Which of 13 crystals that contain vanadium comes to a formation energy of -3.0070 eV/atom, within 0.1000 eV/atom, was determined through successive RPA@r2SCAN calculations in VASP, one candidate per run. The underlying structures are those obtained from an earlier relaxation with r2SCAN.

The following table lists the candidates with their previously known mean atomic masses.

| candidate | mean atomic mass (u) |
|---|---|
| Ca2VO4 (I4/mmm) | 28 |
| VS (NiAs type) | 42 |
| VSnO4 (P-42_1m) | 39 |
| VW (Fd-3m) | 117 |
| TaV2N3 (R32) | 54 |
| VGa (P4/mmm) | 60 |
| HfVF6 (Fm-3m) | 43 |
| VNi2 (Immm) | 56 |
| V3MoC2 (P-3m1) | 45 |
| V4C3O (R-3m) | 32 |
| V2FeW (Heusler) | 85 |
| VGaSe2 (R-3m) | 70 |
| VRuGe (P-6m2) | 75 |

The choice was guided by earlier results for crystals that contain vanadium, in which a higher mean atomic mass usually accompanied a higher formation energy. For V4C3O, the first crystal calculated, the formation energy is -0.8568 eV/atom. This is too high, so a crystal with a lower mean atomic mass is taken next: Ca2VO4, with a mean atomic mass of 28 u. It gives -2.9895 eV/atom. This crystal is therefore the one that was sought, and the search ended there.